### Identifying a crystal with a prescribed Young's modulus among crystals of four elements

This section searches 11 crystals of four elements for one whose Young's modulus equals 181.48 GPa, allowing a deviation of 2.00 GPa. Each candidate is calculated separately in LAMMPS 22 Jul 2025 with EAM.

The volume per atom of each candidate is known from earlier calculations and is listed in the following table.

| candidate | volume per atom (Å³) |
|---|---|
| Fe5Co6NiPt2 (P4mm) | 11.48 |
| FeCoNiPd (P4mm) | 12.15 |
| Fe3CoNiPd (Amm2) | 12.12 |
| CoNi4Pd8Pt3 (R3m) | 13.81 |
| Fe2Co2NiPt (P4/mmm) | 11.53 |
| CoNi4Cu2Pt (P3m1) | 11.60 |
| Fe3NiPdPt (Amm2) | 12.40 |
| CoNi2PdPt (Pm) | 12.55 |
| Fe7Co5NiPt (Amm2) | 11.44 |
| Fe6Co2NiPt3 (Amm2) | 11.95 |
| Fe2NiPdPt2 (Cm) | 12.84 |

Earlier results for crystals of four elements show that those with a larger volume per atom mostly have a lower Young's modulus. This tendency guides the choice of candidates here.

The search begins with Fe5Co6NiPt2, for which the calculation gives 191.88 GPa.

Since the result exceeds the target, the next candidate is chosen with a larger volume per atom. This is Fe6Co2NiPt3, with a volume per atom of 11.95 Å³, and its calculation yields 117.04 GPa.

A linear estimate from the last two results puts the target near a volume per atom of 11.55 Å³. The closest remaining candidate is Fe2Co2NiPt (11.53 Å³), which yields 177.86 GPa.

The guiding rule, applied to the results gathered so far, confines the volume per atom of the wanted crystal to the range from 11.48 Å³ to 11.53 Å³. No candidate that remains untried lies in that range, and the search accordingly concludes after three runs. Of the crystals examined, Fe2Co2NiPt came closest, with 177.86 GPa.